Among 13 films with (100) faces that contain oxygen, the one sought has an ionisation energy of 6.45 eV, allowing 0.10 eV. Its ionisation energy is obtained candidate by candidate with PBEsol in CP2K. Relaxed structures served as input, obtained beforehand with PBE.

The table lists the band gap for each candidate, known from earlier calculations.

| candidate | crystal structure | film | band gap (eV) |
|---|---|---|---|
| ScAlO3(100) | C2/m | 10.6 Å | 2.8 |
| NaTaO3(100) | Cmcm | 3.6 Å | 3.0 |
| Mg5ZnO6(100) | C2/m | 12.8 Å | 3.0 |
| MgCu2O3(100) | Pmmn | 8.1 Å | 0.1 |
| MgSiO3(100) | C2/m | 18.8 Å | 4.2 |
| InBiO3(100) | Pnma | 9.1 Å | 1.6 |
| Al2O3(100) | C2/m | 17.4 Å | 4.1 |
| LaCuSeO(100) | P4/nmm | 6.1 Å | 1.0 |
| HfTiO4(100) | C2/m | 5.1 Å | 2.8 |
| PbSbClO2(100) | Cmcm | 5.7 Å | 2.0 |
| ZrHfO4(100) | P2_1 | 15.3 Å | 3.5 |
| SiO2(100) | I4_1/amd | 7.1 Å | 4.4 |
| ZrO2(100) | Pca2_1 | 8.0 Å | 3.6 |

Among films with (100) faces that contain oxygen, a larger band gap has mostly gone with a higher ionisation energy in earlier results, and the search uses this to choose.

The search opens with MgCu2O3(100), whose ionisation energy comes out as 4.66 eV. The value is below the target. A candidate with a larger band gap, PbSbClO2(100) at 2.0 eV, gives 6.41 eV. This crystal matches the target of 6.45 eV and is the one that was looked for. The search ends after two runs.